## Selection of a crystal from crystals of space group P-3m1 by its mean nearest-neighbour distance

This search covers 8 crystals of space group P-3m1. It looks for a mean nearest-neighbour distance of 2.74 Å, within 0.02 Å. Each run is a PET-OMat-S calculation in UPET 0.3.1 for a single candidate. The following table gives each candidate with its mean atomic mass, known beforehand.

| candidate | mean atomic mass (u) |
|---|---|
| AuPd5Sn6 | 120.1 |
| TiSiO4 | 23.3 |
| Mn2NiO3 | 36.1 |
| Al6Co3AgRu2 | 54.1 |
| BaSi2 | 64.5 |
| Al3NiRu2 | 57.0 |
| GaIn2N3 | 56.9 |
| MgPb2S3 | 89.1 |

For crystals of space group P-3m1, earlier results link the mean atomic mass to the mean nearest-neighbour distance. A higher mean atomic mass mostly means a larger mean nearest-neighbour distance. Candidates are chosen accordingly. The first calculation is for Al3NiRu2. The result is 2.54 Å. The result falls short. The search moves to a higher mean atomic mass. The candidate is BaSi2, at 64.5 u. The result is 2.74 Å. This crystal matches the target of 2.74 Å. The search is complete after two runs.